# Tuning the band gap of GeO2 (rutile) by biaxial strain in the (001) plane

The aim is to find the biaxial strain in the (001) plane at which GeO2 (rutile) has a band gap of 2.07 eV to within 0.02 eV. Each run is a revPBE calculation in FLEUR. Structure relaxation had been done beforehand with PBEsol. Only -3.6, -2.4, -1.2 and 0 % can be used as settings for the runs.

At 0 %, the first calculation yields 1.68 eV. At the end of the range, the first run fell short of the target. That leaves the settings on one side only. With −2.4 %, the result is 1.93 eV. A straight line through the last two runs reaches the target at about −3.7 %. The nearest available setting is −3.6 %, which gives 2.08 eV. The tolerance is met, and the search concludes.

For reference, the full sequence of runs is tabulated below.

| strain (%) | band gap (eV) |
|---|---|
| 0 | 1.68 |
| −2.4 | 1.93 |
| −3.6 | 2.08 |